We want to find the biaxial strain in the (110) plane that brings the volume per atom of BaFe2AsP (I4mm) to 17.2 Å³, give or take 0.1 Å³, using PBEsol in SIESTA 5.4.2. Runs can be done at -3, -1.5, 0, +1.5 and +3 %, but not at any setting in between or beyond.

The search begins at +3 %, with a result of 18.7 Å³.

So far the value is too high. Since stretching a crystal usually gives it more volume, the next setting to try is +1.5 %, which gives 18.3 Å³.

A straight line through the last two runs reaches the target at about -2.6 %. The nearest available setting is -3 %, which gives 17.2 Å³.

That is close enough to the target of 17.2 Å³, so the search ends after three runs.